For HfTiO4 (I-4m2), at which pressure does the birefringence come to -0.145 within 0.001? This is settled by PBEsol calculations in VASP 6.6.1. Only 0, 2.5, 5 and 10 GPa are on offer as run settings.

The first run, at 0 GPa, gives -0.143.

As the opening run used the end-most setting and the result was too high, the search can only go one way from here. 2.5 GPa gave -0.146.

This meets the target of -0.145 to within the tolerance, and the search ends.